Using PBEsol in VASP 6.6.1, we look for the biaxial strain in its plane that gives SnSe2 (single layer) an electron affinity of 5.32 eV, within 0.01 eV. Only a discrete set of settings can be examined here, namely -1.5, 0, +1.5 and +3 %.

A first calculation at -1.5 % yields 5.16 eV. Because the opening run used a setting at the end of the range and fell short, every remaining candidate lies on a single side of it. We take +1.5 % next and obtain 5.32 eV. This is close enough to the target, and no further run is needed.